# Search over strain along [11-20] under uniaxial stress for a given volume per atom of InP (wurtzite)

This search determines the strain along [11-20] under uniaxial stress that gives InP (wurtzite) a volume per atom of 26.49 Å³ within 0.02 Å³. Each run is a GFN1-xTB calculation in tblite. Only the following settings can be computed: -2.4, -1.6, -0.8 and 0 %.

The search begins at −0.8 %, which gives 26.63 Å³. The value so far is too high. Since stretching a crystal usually gives it more volume, the next setting is −2.4 %, which gives 26.45 Å³. Runs at −2.4 % and −0.8 % lie on either side of the target, so −1.6 % is tried in between, giving 26.54 Å³. Between −2.4 % and −1.6 % no further setting is available, and the target of 26.49 Å³ falls between their results. Neither is close enough. −2.4 % comes nearest with 26.45 Å³. A linear estimate puts the target at roughly −2.04 %.